### Adjusting biaxial strain in the (0001) plane to reach a target mean nearest-neighbour distance in Ti (hcp)

Using r2SCAN in the unnamed code, runs on Ti (hcp) are made at several values of biaxial strain in the (0001) plane until the mean nearest-neighbour distance comes to 2.8779 Å, within 0.0010 Å. Only the settings -1.5, 0, +1.5 and +3 % were available for the calculations.

The initial run at 0 % returned 2.8720 Å.
As the value is too low and the direction is not yet known, a second point was calculated at +1.5 %. The result was 2.8654 Å.
According to a linear estimate based on the last two runs, the target lies at about -1.3 %. The nearest possible setting is -1.5 %, and it gave 2.8784 Å.
This meets the target of 2.8779 Å: at -1.5 %, the result is 2.8784 Å. The search took three runs.